We have 12 crystals that contain indium and want the one with a transverse speed of sound of 3.6 km/s, allowing 0.1 km/s. The transverse speed of sound is calculated with PET-OMat-S in UPET for one candidate at a time. The table below lists the mean nearest-neighbour distance for each candidate, taken from earlier calculations.

| candidate | mean nearest-neighbour distance (Å) |
|---|---|
| In6SbAs5 (P3m1) | 2.692 |
| LuZnInNi (F-43m) | 2.839 |
| InFe3O6 (R3) | 2.011 |
| AlGaInP3 (P6_3mc) | 2.413 |
| ZnInCdCuS4 (I-4) | 2.387 |
| LuGaIn2O6 (P-6m2) | 2.087 |
| AlIn4Sb5 (R3m) | 2.816 |
| Al3In3SbAs2P3 (Pm) | 2.502 |
| GaIn2AsN2 (P3m1) | 2.231 |
| AlGa4In3As8 (Pm) | 2.519 |
| InNi3 (I4/mmm) | 2.612 |
| InNi2Cu (P-6m2) | 2.505 |

Earlier results tell us something useful here: among crystals that contain indium, the transverse speed of sound is mostly lower when the mean nearest-neighbour distance is larger. The choice of candidates follows this trend.

First we calculate AlGaInP3 and obtain 3.3 km/s. The value is too low, so we choose ZnInCdCuS4, which has a smaller mean nearest-neighbour distance of 2.387 Å. The calculation gives 2.4 km/s. The result for ZnInCdCuS4 is further off, although the rule of thumb said otherwise. This shows that the mean nearest-neighbour distance does not tell the whole story. We go on. Since we are below the target, we move to a smaller mean nearest-neighbour distance and try LuGaIn2O6, with a mean nearest-neighbour distance of 2.087 Å. This gives 2.8 km/s. The result is below the target. We therefore pick a crystal with a smaller mean nearest-neighbour distance, InFe3O6 (2.011 Å), and get 3.5 km/s. This is within the tolerance, so this crystal is the one we were looking for.